**Search among crystals of space group Cm that contain oxygen for a crystal with a prescribed longitudinal speed of sound**

The search concerned 16 crystals of space group Cm that contain oxygen. A longitudinal speed of sound of 6.57 km/s, with a tolerance of 0.10 km/s, was to be found, and the candidates were calculated one at a time at the MACE-MPA-0 level with MACE.

For all candidates, the mean atomic mass was known beforehand. The values are given below.

<table>
<tr><th>candidate</th><th>mean atomic mass (u)</th></tr>
<tr><td>LaLu3Y2O9</td><td>65.7</td></tr>
<tr><td>Ba3SrI4O2</td><td>103.9</td></tr>
<tr><td>Zn2Al3InO8</td><td>32.5</td></tr>
<tr><td>MgCu5O6</td><td>36.5</td></tr>
<tr><td>GdGa2InO6</td><td>50.8</td></tr>
<tr><td>Y2ScAlO6</td><td>34.6</td></tr>
<tr><td>Ca2ZnCdO4</td><td>40.2</td></tr>
<tr><td>MgZn2HgO4</td><td>52.5</td></tr>
<tr><td>La4S5O</td><td>73.2</td></tr>
<tr><td>Y2TiSiO7</td><td>33.3</td></tr>
<tr><td>MgCdSn2O6</td><td>47.0</td></tr>
<tr><td>Zr3Hf3N4O6</td><td>60.1</td></tr>
<tr><td>MgZn3Cd2O6</td><td>45.1</td></tr>
<tr><td>MgZnAl3InO8</td><td>29.5</td></tr>
<tr><td>Li3AlGaInO6</td><td>27.4</td></tr>
<tr><td>Sc2AlGaO6</td><td>28.3</td></tr>
</table>

The selection is guided by earlier results for crystals of space group Cm that contain oxygen, in which a higher mean atomic mass mostly went with a lower longitudinal speed of sound.

For Zn2Al3InO8, calculated first, the result was 7.38 km/s. A result above the target was obtained, so MgZn3Cd2O6 was selected, having a higher mean atomic mass of 45.1 u. The calculation gave 5.21 km/s. A linear estimate from the last two results indicated a mean atomic mass of about 37.2 u. The nearest remaining candidate, MgCu5O6 (36.5 u), yielded 5.35 km/s. Since the last result was too low, a candidate with a lower mean atomic mass was taken. For Y2TiSiO7 (33.3 u), 6.54 km/s was obtained. This crystal is therefore the one that was sought, and the search is ended.